Biaxial strain in the (010) plane required for a target strain normal to the plane in HfAlGaMoO8 (Cm)

The biaxial strain in the (010) plane that brings the strain normal to the plane of HfAlGaMoO8 (Cm) to -0.754 % ± 0.200 % is sought, using PET-MAD-S 1.6 in UPET. The answer must come from runs at -2.4, -1.2, +1.2 and +2.4 %, since these are the only settings that can be computed.

Starting at -2.4 % gives 1.653 %. A crystal that is stretched in a plane usually gets thinner across it. As the value is too high, -1.2 % is the next setting to try. It gives 0.823 %. A straight line through the last two runs reaches the target near +1.1 %. The nearest available setting, +1.2 %, gives -0.773 %. The result lies within the tolerance, and no further runs are needed.